For WSe3 (P4/ncc), the aim is to find the biaxial strain in the (001) plane at which the minimum direct gap comes to 0.355 eV within 0.006 eV. Calculations with PBEsol, carried out in VASP, settle the matter. Before these calculations were made, the structures had been relaxed with a different method, PBE+D3(BJ). The calculations, however, can be carried out only at the settings -3, -2, -1 and 0 %, and the answer must therefore be sought among these values.

We begin at −2 %, where the calculation gives 0.294 eV.

This is too low, and since a single run does not show which way to go, a second run is made at 0 %. It gives 0.354 eV.

With this value inside the tolerance, the search comes to an end.